For AlRu (CsCl type), the volume per atom depends on the share of Al replaced by Si. The aim is to find the setting that gives 12.40 Å³ within a tolerance of 0.04 Å³, and PBEsol calculations in Quantum ESPRESSO 7.5 are used for this. It is assumed that runs are possible at 0, 25, 50, 75 and 100 % and at no other settings.

At 25 %, the calculation yields 12.86 Å³. The value exceeds the target, but one run does not show which way to go. A further run at 75 % is made, and 12.40 Å³ is obtained. The result agrees with the target within the tolerance, so the search is stopped after two runs.